# Setting the volume per atom of GaBP2 (P-4m2) by adjusting the pressure

Using PET-OMat-S in UPET, I searched for the pressure at which GaBP2 (P-4m2) has a volume per atom of 15.33 Å³, within 0.03 Å³. Keep in mind that calculations could only be done for 0, 1.5, 3 and 4.5 GPa.

The first run, at 0 GPa, gives 15.92 Å³. Given that pressure lowers the volume per atom and that the result is too high, 1.5 GPa is next. That run returned 15.71 Å³. A straight line through the last two runs reaches the target at about 4.2 GPa. The nearest available setting is 4.5 GPa, which gives 15.32 Å³. That is within tolerance of the target, so the search stops here.